Finding the strain along [001] under uniaxial stress that gives TiTaRu2 (P4/mmm) a target transverse strain

We search for the strain along [001] under uniaxial stress that sets the transverse strain of TiTaRu2 (P4/mmm) to 0.195 % within 0.040 %. Each run uses SevenNet-l3i5 in SevenNet 0.13.0. Calculations are available only at -1, -0.5, +0.5 and +1 %.

Our first run uses +1 % and returns -0.454 %. The current result is too low. It is known that a crystal that is stretched in one direction usually shrinks across it. This points to +0.5 %, which yields -0.226 %. A linear estimate places the target near -0.42 %. The closest available setting is -0.5 %. The run gives 0.222 %. The search is complete after three runs, as this result lies within the tolerance.